Goal: find the strain along [001] under uniaxial stress that gives LaRu4P12 (Im-3) a mean nearest-neighbour distance of 2.3648 Å, to within 0.0007 Å. Each run is a PET-MAD-S 1.6 calculation in UPET. The search is limited to -1, -0.5, 0, +0.5 and +1 %. Runs at other settings are not possible.

A first calculation at -1 % returns 2.3530 Å. The value so far is too low. Since stretching a crystal usually moves its atoms apart, the next setting is -0.5 %. It gives 2.3577 Å. The value moved toward the target but stopped short. At 0 %, further on, it is 2.3624 Å. The last step went the right way but not far enough. The next run, at +0.5 %, gives 2.3647 Å. The result meets the tolerance. We stop here.